We want to find which of 13 crystals that contain aluminium has an estimated Vickers hardness of 5.9 GPa, within 0.1 GPa. We calculate the estimated Vickers hardness for one candidate at a time with MACE-MPA-0+D3(BJ) in MACE.

The table below lists the volume per atom for each candidate, taken from earlier calculations.

| candidate | volume per atom (Å³) |
|---|---|
| Al2Ga4Sb3P3 (Pmm2) | 24.03 |
| AlGa3In2Sb6 (Cm) | 30.54 |
| Al3AsP2 (I-4m2) | 20.93 |
| Al3In3Sb3As2P (Cm) | 27.68 |
| AlGa5SbAs5 (P2) | 23.68 |
| Al2GaInSb4 (P-4m2) | 30.20 |
| Al2Ga2SbAs3 (Cmm2) | 24.13 |
| AlGa2N3 (Imm2) | 11.07 |
| InAlSb2 (P-4m2) | 31.63 |
| Al4GaAs5 (I-4) | 22.80 |
| Al4Ga2As3P3 (Pm) | 21.44 |
| AlP (zinc blende) | 20.13 |
| Al3Ga3SbAs3P2 (P31m) | 22.77 |

Earlier results for crystals that contain aluminium show that those with a larger volume per atom mostly have a lower estimated Vickers hardness. I use this to guide the choice.

We begin the search with InAlSb2. Its estimated Vickers hardness comes out as 3.1 GPa.

With the result below the target, we turn to a smaller volume per atom. The candidate Al3In3Sb3As2P has a volume per atom of 27.68 Å³ and gives 3.4 GPa.

To raise the result, we look for a crystal with a smaller volume per atom. AlGa5SbAs5, at 23.68 Å³, gives 4.9 GPa.

Drawing a straight line through the last two points, we find the target at a volume per atom of roughly 21.01 Å³. We choose Al3AsP2, whose volume per atom of 20.93 Å³ lies closest, and obtain 6.2 GPa.

A linear estimate from the last two results points to a volume per atom of about 21.56 Å³. Al4Ga2As3P3 comes closest among those left, with 21.44 Å³, and gives 5.9 GPa.

This matches 5.9 GPa within the tolerance, so the search ends here after five runs.